**Biaxial strain in the (100) plane as a control on the volume per atom of CsPbBr2Cl (P4/mmm)**

At which biaxial strain in the (100) plane does the volume per atom of CsPbBr2Cl (P4/mmm) come to 38.39 Å³, within 0.10 Å³? We answer this with PBEsol calculations in VASP. Runs are available at -1.6, -0.8, 0, +0.8 and +1.6 % and at no other setting.

We start at 0 % and obtain 38.95 Å³. The value so far is too high. Since stretching a crystal usually gives it more volume, the search moves to -0.8 %, which gives 38.41 Å³. This falls inside the tolerance, and no further run is needed.